To find the share of Sc replaced by Ga at which ScN (rock salt) has a mean nearest-neighbour distance of 2.2413 Å (within 0.0060 Å), I ran PBE calculations in VASP 6.6.1. Calculations can only be done at 0, 25, 50, 75 and 100 %.

A first calculation at 0 % returns 2.2588 Å. The opening run was at the limit of the settings and gave too high a value. All other settings are therefore on the same side, and 50 % came next. It returned 2.2062 Å. A linear estimate from the last two points puts the target near 17 %. The closest setting that can be run is 25 %, and it gives 2.2389 Å. The value is acceptably close to 2.2413 Å, so no further runs are needed.